## Biaxial strain in the (0001) plane needed to reach a target band gap for AlBN2 (P3m1)

For AlBN2 (P3m1), runs with LDA in ABINIT search for the biaxial strain in the (0001) plane that brings the band gap to 3.756 eV, within 0.030 eV. Relaxation of the structures had been done with PBEsol ahead of these runs. Sampling is restricted to -2, -1, 0, +1 and +2 %, with nothing in between.

First run: 0 %, giving 4.085 eV. Since the value is too high and a single run cannot tell the direction, -2 % is tried next, giving 3.756 eV. This falls within the tolerance, so the search for 3.756 eV ends with two runs.